The question addressed here is which of 12 crystals of space group Fm-3m has a density of states near the Fermi level of 1.1 states/eV per atom, within 0.1 states/eV per atom. The density of states near the Fermi level is calculated with PBE in FLEUR for one candidate at a time. The geometries were not relaxed anew here, but taken from an earlier relaxation with PBEsol.

Already known for each candidate is the mean atomic mass, which the following table lists.

| candidate | mean atomic mass (u) |
|---|---|
| MnFePd6 | 94 |
| LaYTi2Se6 | 80 |
| Fe3Pb | 94 |
| Ge3Sn | 84 |
| Rb2KVF6 | 37 |
| MnFeNi6 | 58 |
| La2TiFeO6 | 48 |
| Pt7Sb | 186 |
| MnFePt6 | 160 |
| V2SnPbO6 | 52 |
| Cs2AlAgH6 | 41 |
| TiRePb2O6 | 74 |

The choice of candidates is guided by earlier results for crystals of space group Fm-3m, in which the density of states near the Fermi level is mostly higher where the mean atomic mass is higher.

1. The search begins with MnFeNi6, whose density of states near the Fermi level comes out as 0.7 states/eV per atom.
2. With the value too low, the next choice is MnFePd6, which has a higher mean atomic mass of 94 u and gives 0.8 states/eV per atom.
3. The result lies below the target, so the next candidate should have a higher mean atomic mass. This is MnFePt6, whose mean atomic mass is 160 u, and it yields 0.9 states/eV per atom.
4. Since this is too low, a crystal with a higher mean atomic mass is taken next: Pt7Sb, with a mean atomic mass of 186 u, which gives 1.1 states/eV per atom.

This crystal is therefore the one that was sought, and the search ends here.